The aim was to find, among 10 crystals of space group P6/mmm, one whose longitudinal speed of sound is 7.253 km/s to within 0.100 km/s, calculating candidates one after another with PBEsol in VASP. Earlier calculations provide the volume per atom for the candidates, as summarised in the table.

```
candidate	volume per atom (Å³)
In2Ni3Ag	16.4
CaPt5	17.8
ScB2	9.9
BaPd5	18.7
YCo3B2	10.5
CaPd5	17.5
LaPd5	17.9
LaRu3B2	13.3
TaCu2	13.4
SrPd5	18.1
```

Earlier results for crystals of space group P6/mmm show that those with a larger volume per atom mostly have a lower longitudinal speed of sound, which guides the choice among these candidates.

1. For In2Ni3Ag, the first candidate, the longitudinal speed of sound is 4.460 km/s.
2. The result is under the target, so the next choice was LaRu3B2, with its smaller volume per atom of 13.3 Å³. It gives 6.182 km/s.
3. The last two results, taken on a straight line, call for a volume per atom near 11.4 Å³, and the best match remaining, YCo3B2 with 10.5 Å³, gives 7.285 km/s.

This is within the tolerance, so the crystal sought has been found after three runs.